**Dependence of the band gap of LaYNb2O8 (C2) on the biaxial strain in the (010) plane and search for a target value**

Calculations with PBEsol, performed in VASP, are used to find the biaxial strain in the (010) plane that brings the band gap of LaYNb2O8 (C2) to 3.468 eV within 0.006 eV. The set of settings for which runs are possible is limited to 0, +1.5, +3 and +4.5 %.

At 0 %, a value of 3.544 eV is obtained.

With the first run placed at the extreme setting and its value too high, all remaining candidates lay on one side. Of these, +1.5 % was calculated next and yielded 3.542 eV.

The previous step went in the right direction but not far enough. The next calculation is therefore performed further on, at +3 %, and gives 3.470 eV.

The target value, 3.468 eV, is thus reached within the tolerance, and the search was stopped.